# Strain normal to the plane of BaSrTi2O6 (R3m) as a function of biaxial strain in the (0001) plane

The biaxial strain in the (0001) plane is sought at which the strain normal to the plane of BaSrTi2O6 (R3m) comes to −0.8 %, within 0.1 %. The strain normal to the plane is calculated with PBEsol in VASP 6.6.1. Restriction: the setting is limited to -2, -1, +1 and +2 %.

Starting at −2 %: 1.0 %. The value is too high. Given that a crystal that is stretched in a plane usually gets thinner across it, the appropriate next setting is +1 %. The run with +1 % gives −0.4 %. The linear estimate is about +1.9 %, and the nearest setting available is +2 %. It gives −0.8 %. This is within the tolerance, and the search ends.

All runs described above are listed below in the order in which they were made.

```
strain (%)  normal strain (%)
−2                        1.0
1                        −0.4
2                        −0.8
```